### Search among crystals of space group Pmm2 for a given estimated Vickers hardness

Goal: find which of 14 crystals of space group Pmm2 has an estimated Vickers hardness of 37.8 GPa, within 0.6 GPa. The estimated Vickers hardness is calculated for one candidate at a time with GFN1-xTB in tblite.

From earlier calculations, bulk modulus for each candidate is as follows.

<table>
<tr><th>candidate</th><th>bulk modulus (GPa)</th></tr>
<tr><td>Al5InAs4P2</td><td>68.0</td></tr>
<tr><td>Al3BAs2P2</td><td>83.6</td></tr>
<tr><td>Al4As3N</td><td>69.3</td></tr>
<tr><td>Al8As7P</td><td>68.3</td></tr>
<tr><td>Si3SnC4</td><td>192.6</td></tr>
<tr><td>Al5InP6</td><td>69.7</td></tr>
<tr><td>Al5GaAs3P3</td><td>68.4</td></tr>
<tr><td>B4PN3</td><td>293.3</td></tr>
<tr><td>Al3Ga3As5N</td><td>66.1</td></tr>
<tr><td>Al4GaInAs4P2</td><td>65.0</td></tr>
<tr><td>Al5BAs6</td><td>75.6</td></tr>
<tr><td>In4As3P</td><td>56.2</td></tr>
<tr><td>AlGa3SbP3</td><td>66.8</td></tr>
<tr><td>Al4SbAsP2</td><td>69.0</td></tr>
</table>

Earlier results for crystals of space group Pmm2 show that those with a higher bulk modulus mostly have a higher estimated Vickers hardness. This guides the choice.

The first candidate is Al8As7P. Its estimated Vickers hardness comes out as 4.3 GPa. That is below the target, so the next candidate should have a higher bulk modulus: B4PN3, whose bulk modulus is 293.3 GPa. It gives 37.8 GPa. That matches the target of 37.8 GPa within the tolerance. Search done after two runs.